The question is which of 14 crystals of space group I4mm has an elastic constant C44 of 49 GPa, within 2 GPa. The elastic constant C44 is calculated for one candidate at a time with SevenNet-0 in SevenNet.

Values of mean nearest-neighbour distance, known for each candidate from previous calculations, are summarised in the following table.

| candidate | mean nearest-neighbour distance (Å) |
|---|---|
| SmMn2AlAs | 2.56 |
| SrTi2PbO6 | 2.03 |
| HfTa2Nb2N5 | 2.19 |
| NiIrRuSi6 | 2.39 |
| Sr3ZrRuO7 | 2.17 |
| ZrNbCrN3 | 2.10 |
| La4BiSb | 3.33 |
| In2Ni3Ag | 2.55 |
| W3MoSi7Ge | 2.62 |
| Ba4BiSb | 3.53 |
| ScMn2AlAs | 2.52 |
| ScIrSi3 | 2.46 |
| WSiGe | 2.66 |
| GdMn2AlAs | 2.55 |

Among crystals of space group I4mm, a larger mean nearest-neighbour distance has mostly been found together with a lower elastic constant C44 in earlier results. The choice of the next candidate was guided by this.

1. First, ScMn2AlAs is tried, giving 20 GPa.
2. The result is below the target. SrTi2PbO6, whose mean nearest-neighbour distance is smaller (2.03 Å), is calculated next, and 60 GPa is obtained.
3. Following a straight line through the last two results, a mean nearest-neighbour distance of about 2.16 Å should fit. Sr3ZrRuO7, with 2.17 Å, is the nearest remaining and gives 50 GPa.

With this, the sought crystal is found, and no further candidates were calculated.